At which biaxial strain in the (010) plane does the band gap of SnSiO4 (Cmmm) come to 4.261 eV, within 0.030 eV? We determine this with GLLB-SC in GPAW 26.7.0. The crystal structures come from an earlier relaxation with PBEsol. Calculations are possible at -1, -0.5, 0, +0.5 and +1 % and at no intermediate or further settings.

The search begins at +0.5 %, where the result is 4.343 eV. The value is too high. With only one run we cannot tell the direction, so we try 0 % as well and obtain 4.489 eV. The last two runs, joined by a straight line, point to about +0.78 %. At +1 %, the nearest available setting, the result is 4.200 eV. The target of 4.261 eV lies between the results for +0.5 % and +1 %, two neighbouring settings, but neither result falls within the tolerance. The closer of the two is +1 %, with 4.200 eV. A straight line between both results reaches the target at about +0.79 %.